The question here is at which biaxial strain in the (001) plane the minimum direct gap of MgGeO3 (Pnma) reaches 3.031 eV, within 0.009 eV. We answer it with LDA calculations in Quantum ESPRESSO 7.5. Structural relaxation was done in a separate step with PBEsol, ahead of these calculations. Runs can be done at -0.5, 0, +0.5 and +1 %, but not at any setting in between or beyond.

A first calculation at 0 % yields 3.087 eV. We are above the target, and with only one run we cannot say which way to go. Trying +1 % gives 2.961 eV. A linear estimate from the last two runs points to about +0.44 %. We use +0.5 %, the nearest setting we can run, and obtain 3.025 eV. That meets the target of 3.031 eV. The search is complete after three runs.